Among 11 tin vacancies, we seek one whose defect formation energy is 2.956 eV, to within 0.300 eV. Runs in GPAW with PBEsol give the defect formation energy candidate by candidate.

The outward shift of the neighbours of each candidate is known from earlier calculations and appears below.

| candidate | crystal structure | defect | mean outward shift of neighbours (Å) |
|---|---|---|---|
| Ge5Sn3 | P-43m | Sn vacancy, cell of 31 atoms | -0.561 |
| SnPbO3 | cubic perovskite | Sn vacancy, cell of 39 atoms | 0.033 |
| GeSnO4 | Pmn2_1 | Sn vacancy, cell of 23 atoms | 0.035 |
| SnPb2Se3 | P-3m1 | Sn vacancy, cell of 23 atoms | -0.005 |
| MgCu4Sn | F-43m | Sn vacancy, cell of 23 atoms | -0.048 |
| SiGe4Sn | C2 | Sn vacancy, cell of 23 atoms | -0.165 |
| Ge2Sn | P-3m1 | Sn vacancy, cell of 23 atoms | -0.521 |
| Ge6SnC | P3m1 | Sn vacancy, cell of 31 atoms | 0.369 |
| Si2GeSnC2 | I-4m2 | Sn vacancy, cell of 29 atoms | 0.143 |
| Ge3Sn | P3m1 | Sn vacancy (next to 1 Ge and 3 Sn), cell of 35 atoms | -0.569 |
| Si3Ge2Sn | P3m1 | Sn vacancy, +1% biaxial strain in the (0001) plane, cell of 23 atoms | -0.786 |

Earlier results on tin vacancies guide the selection. Where the outward shift of the neighbours is larger, the defect formation energy is mostly higher as well.

We start with the Sn vacancy in SnPb2Se3. Its defect formation energy comes out as 1.513 eV.

That is too low, so the next candidate has a larger outward shift of the neighbours: the Sn vacancy in Si2GeSnC2, at 0.143 Å. It gives 2.883 eV.

The value falls within the tolerance, which makes this the crystal the search looks for.